This exercise finds the share of As replaced by P giving Ga5InSb3As3 (Cm) a lattice parameter c of 11.981 Å, within 0.010 Å. All runs are WC calculations in SIESTA. The choice of settings is limited to 0, 33.3, 66.7 and 100 %.

The first run, at 33.3 %, gives 11.909 Å.

Since the value is too low and the direction is unknown, we try 66.7 %. This gives 11.828 Å.

A straight line through the last two runs reaches the target at about 4 %. The nearest available setting is 0 %, which gives 11.986 Å.

The result lies within the tolerance, and the target of 11.981 Å is met after three runs.